At which pressure does the minimum direct gap of GaAlN2 (Pmn2_1) reach 2.86 eV, within 0.01 eV? We answer this with TPSS calculations in VASP. Only 0, 2, 4 and 6 GPa can be chosen as settings for a run.

Our first calculation is at 4 GPa. It gives 2.93 eV. The value is above the target, but one run does not show the direction. So we try 6 GPa, which gives 2.99 eV.

The linear estimate from the two latest results is about 1.7 GPa. The closest setting to that is 2 GPa, which gives 2.86 eV. This matches the target of 2.86 eV within the tolerance, so the search stops after three runs.